# Searching films with (11-20) faces for a given net spin moment per atom

We have 12 films with (11-20) faces, and we want the one whose net spin moment per atom comes to 1.16 μB, give or take 0.05 μB. Each candidate gets its own LDA calculation in SIESTA. We took the structures as relaxed with PBEsol and did not relax them again. The table below lists the density of states near the Fermi level for each candidate, taken from earlier calculations.

| candidate | crystal structure | film | DOS within 0.2 eV of the Fermi level (states/eV per atom) |
|---|---|---|---|
| CoNi(11-20) | R-3m | 6.1 Å | 1.43 |
| CoPtO2(11-20) | R-3m | 8.4 Å | 0.66 |
| CoRh(11-20) | WC type | 6.5 Å | 1.71 |
| CrN(11-20) | P6_3/mmc | 5.3 Å | 0.80 |
| Al3Co3Cu3Ir(11-20) | – | 8 Å, Co at the surface | 0.82 |
| Fe2Pd3Te5(11-20) | – | 10 Å, Fe at the surface | 0.82 |
| HfVN2(11-20) | P-6m2 | 3.6 Å | 0.60 |
| Zr3TiW2C6(11-20) | – | 9 Å, Ti at the surface | 0.38 |
| CoAg(11-20) | WC type | 9.3 Å | 1.26 |
| CrFeTe2(11-20) | P-3m1 | 4.0 Å | 1.49 |
| NiPtRu2(11-20) | P3m1 | 4.0 Å | 1.82 |
| Al3Co(11-20) | R-3m | 8.4 Å | 0.76 |

We can use a trend from earlier results: among films with (11-20) faces, the density of states near the Fermi level and the net spin moment per atom mostly rise together. So when the net spin moment per atom should be larger, we pick a candidate whose density of states near the Fermi level is higher.

First up is HfVN2(11-20), with a net spin moment per atom of 0.33 μB.

With the value below the target, CoNi(11-20) is tried next for its higher density of states near the Fermi level of 1.43 states/eV per atom. The result is 1.19 μB.

That settles it: this is the crystal we were looking for, found after two runs.